I looked for the biaxial strain in the (111) plane at which the product of resistivity and mean free path of Li (bcc) comes to 9.192 ×10⁻¹⁶ Ω m², within 0.010 ×10⁻¹⁶ Ω m², using PBE in Elk 10.4.9. Before these calculations, the structures were relaxed with PBEsol, a different method. The available settings for runs are -2.25, -1.5, -0.75 and 0 %, and no others.

Run one, at -0.75 %: 9.354 ×10⁻¹⁶ Ω m². The value is too high. With only one run the direction is unknown, so I tried -2.25 %, which gives 9.199 ×10⁻¹⁶ Ω m². That is close enough to 9.192 ×10⁻¹⁶ Ω m², so no further runs are needed.